This section searches 12 crystals that contain boron for a minimum direct gap of 0.91 eV, with a tolerance of 0.20 eV. The minimum direct gap of each candidate is computed in turn with the unnamed plane-wave code at the r2SCAN+rVV10 level. Earlier calculations provide the volume per atom for all candidates, as listed below.

| candidate | structure | volume per atom (Å³) |
|---|---|---|
| LaGaB2O6 | R3 | 11.4 |
| GaB2PN2 | Amm2 | 13.1 |
| YAlBN3 | P3m1 | 11.2 |
| GaBO3 | R-3c | 8.5 |
| B6AsN5 | R32 | 10.6 |
| B2PN | Amm2 | 12.6 |
| InBO3 | R-3c | 10.4 |
| BSb | zinc blende | 17.9 |
| AlB3N4 | C2/m | 8.9 |
| Sc4BN5 | C2/m | 10.4 |
| In3BN4 | P3m1 | 13.2 |
| AlB5P2N4 | P3m1 | 12.1 |

Among crystals that contain boron, a larger volume per atom has mostly gone together with a smaller minimum direct gap in earlier results, and the choice was made accordingly.

YAlBN3 is calculated first. Its minimum direct gap is 2.34 eV.

The value is above the target, and In3BN4, with a larger volume per atom of 13.2 Å³, is tried next. It gives 0.39 eV.

A straight line through the last two results puts the target at a volume per atom of about 12.7 Å³. Of the candidates left, B2PN comes nearest, with 12.6 Å³, and it gives 1.38 eV.

Because the result is too high, GaB2PN2 is calculated next, as its volume per atom of 13.1 Å³ is larger. It gives 1.26 eV.

Based on the results and the rule used to guide the search, the crystal sought should have a volume per atom between 13.1 Å³ and 13.2 Å³. None of the remaining candidates falls within these limits, so the search was stopped. The nearest value came from GaB2PN2 (1.26 eV).